One of 11 crystals of space group C2/m with a density of 7.68 g/cm³, within a tolerance of 0.20 g/cm³, is sought. The candidates are calculated in turn with PBEsol, using the unnamed plane-wave code.

The mean atomic mass of each candidate is already known and is listed in the table below.

| candidate | mean atomic mass (u) |
|---|---|
| Bi | 209 |
| Ba2TaBiO6 | 76 |
| Nb2O5 | 38 |
| MnCuO2 | 38 |
| Zn | 65 |
| Ba2LaNbO6 | 60 |
| BaBiO3 | 79 |
| WSe2 | 114 |
| SiC | 20 |
| LiMnO2 | 23 |
| V2O5 | 26 |

The choice is guided by a trend seen in earlier results for crystals of space group C2/m: among them, a higher mean atomic mass mostly goes with a higher density.

1. The search begins with SiC, and its density is found to be 3.39 g/cm³.
2. The value is too low. The next candidate is therefore WSe2, whose mean atomic mass is higher, at 114 u, and for which 9.27 g/cm³ is obtained.
3. A straight line through the last two results places the target at a mean atomic mass of about 89 u. Of the candidates left, BaBiO3 comes nearest, with 79 u, and it gives 8.00 g/cm³.
4. If the last two results are joined by a straight line, the target corresponds to a mean atomic mass of about 70 u. Among the remaining crystals, Zn, at 65 u, lies nearest. It yields 7.68 g/cm³.

For Zn, a value of 7.68 g/cm³ is found, which lies within the tolerance, and the search ends after four runs.